Sought: one of 10 crystals of space group Cmcm with a shear modulus of 24.4 GPa, within 2.0 GPa. Candidates are calculated one at a time with PBEsol in the unnamed plane-wave code.

The table gives the volume per atom of every candidate from earlier calculations.

| candidate | volume per atom (Å³) |
|---|---|
| InBr | 30.27 |
| V3Mo | 13.49 |
| SrBiIO2 | 22.48 |
| TlAg2I3 | 34.84 |
| CaTeO4 | 15.15 |
| ZrAl2O5 | 11.12 |
| Si | 21.57 |
| NiMoO4 | 12.25 |
| ZrSn2 | 22.41 |
| ThAu | 25.12 |

For crystals of space group Cmcm, earlier results link a larger volume per atom to a lower shear modulus in most cases. The choice follows this rule.

For ZrAl2O5, the first candidate, the shear modulus is 78.3 GPa. This is too high, so the next candidate has a larger volume per atom: InBr, with 30.27 Å³. It gives 9.6 GPa. The last two results, joined by a straight line, suggest a volume per atom of about 26.14 Å³. The nearest candidate still available is ThAu at 25.12 Å³. It gives 25.5 GPa. The result is within the tolerance. This crystal is the one sought, found after three runs.